Using Quantum ESPRESSO with PBE, we search for the pressure that brings the volume per atom of Na2S (P6_3/mmc) to 19.33 Å³ within 0.20 Å³. The accessible settings are restricted to 0, 2, 4 and 8 GPa.

We begin at 0 GPa and obtain 20.78 Å³.

Because pressure lowers the volume per atom, a value that is too high points to 4 GPa. It gives 18.46 Å³.

Linear estimation puts the target at about 2.5 GPa. The nearest setting available is 2 GPa, giving 19.43 Å³.

This meets the target of 19.33 Å³ within tolerance, ending the search after three runs.